### Selecting from crystals of space group P3_121 by electronic permittivity

Calculations with PBEsol in Quantum ESPRESSO are used to find which of 8 crystals of space group P3_121 has an electronic permittivity of 3.5 to within 0.1, treating one candidate at a time. The table below lists the band gap of each candidate, as obtained in earlier calculations.

```
candidate  band gap (eV)
Al2O3                3.6
ZnF2                 3.8
BeF2                 8.3
MgF2                 6.5
Ga2O3                1.7
B2O3                 6.4
CdF2                 2.1
S                    1.9
```

Among crystals of space group P3_121, earlier results indicate that a larger band gap mostly goes with a lower electronic permittivity. The search uses this as a guide.

The first candidate is Al2O3, with a calculated electronic permittivity of 2.8. As the value is too low, a candidate with a smaller band gap is selected, namely CdF2, with 2.1 eV. Its result is 3.2. Since the value falls short of the target, the next candidate should have a smaller band gap. The calculation for Ga2O3, whose band gap is 1.7 eV, gives 3.6. This crystal is therefore the one sought, and the search ends here.